The search covers 10 crystals that contain scandium. For each candidate, VASP calculates the band gap with PBEsol. The target is 2.26 eV, with a tolerance of 0.06 eV. The table below gives the known formation energy of each candidate. The values are taken from earlier calculations.

| candidate | structure | formation energy (eV/atom) |
|---|---|---|
| Sc2ZnPb | P4/mmm | -0.37 |
| Y4Sc3GaN8 | P2/m | -1.67 |
| Sc2TeS2 | Immm | -1.70 |
| LaScInN3 | I4mm | -1.02 |
| K2ScTlCl6 | P4/mmm | -1.68 |
| ScAlBi2O6 | C2/m | -2.19 |
| Sc2TiAgN4 | P-6m2 | -1.14 |
| Sc2TiRu3 | P-3m1 | -0.57 |
| ScN | rock salt | -2.09 |
| ScNbO4 | P2_1/c | -3.04 |

Among crystals that contain scandium, a higher formation energy mostly goes with a smaller band gap. The search uses this to choose the next candidate. The first calculation is for Sc2TiAgN4. The band gap is 0.00 eV. The result lies below the target. The search moves to a lower formation energy. The next candidate is ScNbO4, with -3.04 eV/atom. It yields 2.23 eV. The sought crystal has been found. No further candidates are checked.